Using Tersoff in LAMMPS 22 Jul 2025, we search for the strain along [11-20] under uniaxial stress that gives SiC (R3m) a uniaxial stress of 5.20 GPa, within 0.70 GPa. The settings available for the runs were -1.6, -0.8, +0.8 and +1.6 %, and no others.

The search begins at +0.8 %, with a result of 3.70 GPa. The value so far is too low. Since more stretching needs more tensile stress, the next setting should lie on the side that corrects this, so we try +1.6 %, which gives 7.28 GPa. The settings +0.8 % and +1.6 % are neighbours, and the target of 5.20 GPa lies between their results, yet neither result falls within the tolerance. The closer of the two is +0.8 %, with 3.70 GPa. A straight line between the two results reaches 5.20 GPa at about +1.14 %.